Using PBE in CP2K, calculate the mean nearest-neighbour distance of 8 crystals of space group Cm one by one until one comes to 2.8970 Å within 0.0200 Å.

Each candidate's mean atomic mass, known beforehand, is listed below.

```
candidate    mean atomic mass (u)
AlGaIn2Sb4                    102
Al2Ga3P5                       42
Cd4Te3Se                      114
HfTi2Nb3C5N                    52
Ta2NbCN2                       82
GeSnSb4Te8                    121
Al4Ru3                         59
AlGa2P3                        43
```

Within crystals of space group Cm, earlier results suggest that a higher mean atomic mass mostly means a larger mean nearest-neighbour distance. Candidates picked with that in mind.

1. Began with Al2Ga3P5 and got 2.3832 Å.
2. The value is too low, so the next pick has a higher mean atomic mass. AlGaIn2Sb4, with 102 u, gives 2.7468 Å.
3. Since the last result is too low, tried GeSnSb4Te8 (a higher mean atomic mass, 121 u) and got 2.8862 Å.

This crystal meets the target of 2.8970 Å. Search ended after three runs.